Question: which of 10 crystals of space group P2/m has a volume per atom of 23.706 Å³, within 0.300 Å³? Volume per atom was calculated one candidate at a time with PET-OMAD-S in UPET 0.3.1. The table lists the candidates and their mean atomic mass, which is known in advance.

| candidate | mean atomic mass (u) |
|---|---|
| VW3Si8 | 69 |
| Ga2AsP | 61 |
| ZrTi3O8 | 30 |
| GaIn3Cu4O8 | 50 |
| BaMg2N2 | 43 |
| ZrInC2 | 58 |
| Y6ScGaN8 | 48 |
| Ta3Nb | 159 |
| SrHf5 | 163 |
| W3MoSi8 | 73 |

Among crystals of space group P2/m, a higher mean atomic mass has mostly gone with a larger volume per atom in earlier results, so the search uses that.

The calculated volume per atom of ZrInC2, the first candidate, is 13.190 Å³. Too low, so next a crystal with a higher mean atomic mass: SrHf5 (163 u), which gives 23.912 Å³. This crystal meets the target within the tolerance. Total: two runs.